# What pressure gives V2Ni (antifluorite) the Fermi velocity we want?

The question here is which pressure brings the Fermi velocity of V2Ni (antifluorite) to 2.521 ×10⁵ m/s, within 0.010 ×10⁵ m/s. We answer it with PBE calculations in CP2K 2026.2. Results can be obtained for 0, 3, 6 and 12 GPa and nothing in between.

A first calculation at 0 GPa yields 2.313 ×10⁵ m/s. The opening run sat at one end of the range of settings, and its value was too low. With only one direction left to explore, we move to 6 GPa, which produces 2.424 ×10⁵ m/s. Drawing a straight line through the last two results puts the target near 11.2 GPa. We take 12 GPa, the closest setting on offer, and get 2.527 ×10⁵ m/s. With this result inside the tolerance, the search is complete after three runs.